The aim is to find which of 15 crystals that contain oxygen has a density of 4.2 g/cm³, within 0.1 g/cm³. The density is calculated for one candidate at a time with SevenNet-0+D3(BJ) in SevenNet.

Each candidate's mean atomic mass is known beforehand and is given in the table below.

```
candidate,structure,mean atomic mass (u)
Ga2O3,C2/m,37.49
MgNb2O6,Pbcn,34.01
LaZnSbO,P4/nmm,85.51
TaNO,P2_1/c,70.32
YScAl2O6,P-3m1,28.38
HfSiSn2O8,Immm,47.67
Sc2GaInO6,Cm,37.04
ScGa2BiO6,R3,48.94
SiGeO4,R-3m,27.45
SrTiO3,Amm2,36.70
Sr2HfTiO6,P4/mmm,49.76
LaSc3Bi2O9,Cm,55.72
BaSrTi2O6,I4mm,41.67
InBrO,Fddd,70.24
NaCeTi2O6,Fm-3m,35.48
```

In earlier results for crystals that contain oxygen, the mean atomic mass and the density mostly rise together: a higher mean atomic mass comes with a higher density. This is used to select candidates. The first candidate is SiGeO4, with a density of 2.4 g/cm³. The result is too low, so the next candidate has a higher mean atomic mass: BaSrTi2O6, at 41.67 u. It gives 5.5 g/cm³. Joining the two most recent results by a straight line indicates a mean atomic mass of about 35.71 u. Among those left, NaCeTi2O6 (35.48 u) lies nearest and gives 5.1 g/cm³. Since the value is above the target, a crystal with a lower mean atomic mass is chosen next. This is YScAl2O6 (28.38 u), which gives 4.2 g/cm³. This is within the tolerance. The search ends after four runs with this crystal.